Here we search for the strain along the line at right angles to a shortest lattice vector under uniaxial stress that gives WTe2 (single layer) an electron affinity of 3.630 eV, to within 0.009 eV. The calculations are done with PW91, using VASP. The settings available to us are limited to -1.6, -0.8, 0, +0.8 and +1.6 %, so the search has to stay within these values.

Our first calculation is at 0 %, and the result is 3.724 eV.

This is too high. From one run alone we cannot tell which way to move, so a second run is made at +1.6 %. It gives 3.817 eV.

A linear estimate from the last two runs puts the target at about −1.62 %. The nearest setting we can use is −1.6 %, which gives 3.628 eV.

This is within the tolerance, so we stop. In total the search needed three runs.